## Finding the strain along [100] under uniaxial stress that gives Co2NiSi6 (I4/mmm) the mean nearest-neighbour distance we want

This example shows how to search for the strain along [100] under uniaxial stress that brings the mean nearest-neighbour distance of Co2NiSi6 (I4/mmm) to 2.284 Å, within 0.001 Å. Each run is an r2SCAN calculation in the unnamed plane-wave code. Only the following settings are available for the runs: -2, -1, 0, +1 and +2 %.

A first run at +1 % returns 2.295 Å. With the value currently too high, we can use the fact that stretching a crystal usually moves its atoms apart. This points us to 0 %, which gives 2.293 Å. That step was in the right direction but fell short, so we continue to −1 %, which gives 2.288 Å. A straight line through the last two runs reaches the target at about −1.8 %. The nearest setting available is −2 %, which gives 2.284 Å. This is within the tolerance, so the search ends here.